## Finding the thickness of a film with (010) faces that gives NaAgH2F4 (C2/m) a chosen minimum direct gap

We vary the thickness of a film with (010) faces for NaAgH2F4 (C2/m). The goal is a minimum direct gap of 2.742 eV, within 0.030 eV. The calculations use PBEsol in CP2K. The runs are limited to 3.5, 5.3, 7 and 8.8 Å.

A first run at 7 Å gives 2.640 eV. This value is too low. One run does not show which way to go. So we make a second run at 8.8 Å. It gives 2.540 eV.

The last change made things worse. The next setting is 5.3 Å, on the opposite side. It yields 2.727 eV. 2.727 eV at 5.3 Å is within the tolerance. The search is complete after three runs.